To find which of 11 crystals that contain lanthanum has a formation energy of -0.8605 eV/atom within 0.1000 eV/atom, candidates are calculated one at a time with PBE in VASP 6.6.1. Earlier calculations provide the mean nearest-neighbour distance for all candidates, shown in the table.

| candidate | mean nearest-neighbour distance (Å) |
|---|---|
| CaLa2Sc (P-3m1) | 3.4972 |
| La2O3 (P-3m1) | 2.4425 |
| LaTiAl2O6 (R32) | 1.9681 |
| KNaLa2Ti4O12 (Imm2) | 2.0588 |
| LaPd3 (Cu3Au type) | 2.9912 |
| LaMgBN (P4/nmm) | 1.9702 |
| NaLaZrHfO6 (F-43m) | 2.2277 |
| La2CdCu2 (Cmmm) | 2.8624 |
| LaTl3 (Cu3Au type) | 3.4661 |
| LaSc2TiO6 (I-42m) | 2.1188 |
| La3InN (Pm-3m) | 2.7822 |

For crystals that contain lanthanum, earlier results suggest that the formation energy is mostly higher where the mean nearest-neighbour distance is larger. The choice of candidates follows this trend.

The search starts with LaTiAl2O6, whose formation energy comes out as -2.9387 eV/atom.

Since the value is too low, the search turns to a larger mean nearest-neighbour distance, choosing La3InN (2.7822 Å). It gives -0.8893 eV/atom.

The search ends with La3InN, whose value of -0.8893 eV/atom is close enough to -0.8605 eV/atom, after two runs.